This page records a search among 13 crystals with the rock-salt structure for a band gap of 3.178 eV, within 0.200 eV. Each candidate is calculated in turn with HSE03 in VASP 6.6.1. The crystal structures had been relaxed with PBEsol before these calculations.

The table below gives the known mean atomic mass of every candidate.

| candidate | mean atomic mass (u) |
|---|---|
| KCl | 37 |
| SmS | 91 |
| SrTe | 108 |
| TaN | 97 |
| CaS | 36 |
| KBr | 60 |
| BaS | 85 |
| HgTe | 164 |
| KH | 20 |
| TiO | 32 |
| MgSe | 52 |
| AgCl | 72 |
| CdTe | 120 |

Among crystals with the rock-salt structure, a higher mean atomic mass has mostly been found together with a smaller band gap in earlier results. The choice of the next candidate was guided by this. SrTe is calculated first, and its band gap comes out as 2.219 eV. The result is below the target. SmS, whose mean atomic mass is lower (91 u), is calculated next, and 0.000 eV is obtained. With SmS, the result moved away from the target instead of toward it. The mean atomic mass is evidently not all that counts, and further candidates are tried. With the result below the target, CaS is calculated next, as its mean atomic mass of 36 u is lower. This yields 3.126 eV. Since the result lies within the tolerance of the target, the search among the crystals is ended here, after three runs.